We search for the biaxial strain in the (001) plane at which the strain normal to the plane of AlAs (zinc blende) reaches -0.8 % within 0.2 %, using PBEsol calculations in VASP. The available settings are limited to -1.5, -0.75, +0.75 and +1.5 %.

Our starting point is +1.5 %, with a result of -1.5 %. The current value is too low. Since a crystal that is stretched in a plane usually gets thinner across it, the next run uses -0.75 % and gives 0.8 %. A straight line through the last two runs reaches the target at about +0.82 %. The nearest available setting is +0.75 %, which gives -0.8 %. This value is within the tolerance, which ends the search.